### SiO2 (P6_222): adjusting biaxial strain in the (10-10) plane to reach a chosen minimum direct gap

We determine the biaxial strain in the (10-10) plane for which the minimum direct gap of SiO2 (P6_222) equals 6.369 eV within 0.020 eV, and we do so by running r2SCAN calculations in VASP. For this question, the available settings are -1, 0, +1 and +2 %, and we cannot compute any values in between.

The first run, at 0 %, gives 6.485 eV.

Because the result is too high and one run gives no direction, we add a run at +2 %, which yields 6.310 eV.

A straight line through the last two runs reaches the target at about +1.3 %. The nearest available setting is +1 %, which gives 6.408 eV.

The search ends here without a setting that works. Between +1 % and +2 % the result crosses 6.369 eV, but both values fall outside the tolerance. Of the two, +1 % comes closest with 6.408 eV. A straight line between them hits the target at roughly +1.4 %.